# Search over pressure for a target volume per atom in Pb2CBr2O3 (P4/mbm)

To find the pressure at which the volume per atom of Pb2CBr2O3 (P4/mbm) comes to 17.70 Å³ within 0.10 Å³, we ran PBEsol calculations in VASP. The possible settings were 0, 2.5, 5 and 7.5 GPa, and runs were restricted to these.

Starting at 0 GPa, we obtained 19.39 Å³.

Because pressure lowers the volume per atom and the last result was too high, the next setting followed directly: 5 GPa. Its run gave 17.77 Å³.

It lay within the tolerance, and the search stopped there.